The task was to determine the biaxial strain in the (100) plane that brings the volume per atom of MgZnCd2O4 (Pm) to 14.456 Å³ within 0.007 Å³. I used MACE-MPA-0 in MACE for this. As it stands, we can compute results at -1.6, -0.8, 0, +0.8 and +1.6 % and at no other settings.

The first run, at 0 %, gave 14.379 Å³. It is known that stretching a crystal usually gives it more volume. As the value was too low, the next run used +1.6 %, and the result was 14.472 Å³. The results at 0 % and +1.6 % bracket the target. The next run, at +0.8 % between them, gave 14.437 Å³. I was not able to find a setting that reaches the target. The results for +0.8 % and +1.6 %, which are adjacent among the available settings, bracket 14.456 Å³ without either being within the tolerance. The closest result is that of +1.6 %, 14.472 Å³. On a straight line between the two, the target would be reached at about +1.23 %.